The goal is a volume per atom of 23.4 Å³, within 0.1 Å³, for ScSb (rock salt), and the setting we vary is the strain along [001] under uniaxial stress. All runs use LDA in VASP. Because runs can only be done at -2, -1, 0, +1 and +2 %, the question has to be settled at one of these settings.

The search begins at +2 %, where the value is 24.2 Å³. Our current value is too high. Physics points the way here: stretching a crystal usually gives it more volume. Following that, we moved to 0 % and obtained 23.8 Å³.

Fitting a straight line through the two most recent results gives about -2.0 %, and the nearest setting, -2 %, yields 23.4 Å³. That does it: -2 % gives 23.4 Å³, within the tolerance of the target, after three runs altogether.

The runs discussed so far are summarised below, from first to last.

```
strain (%)  volume per atom (Å³)
2                           24.2
0                           23.8
-2                          23.4
```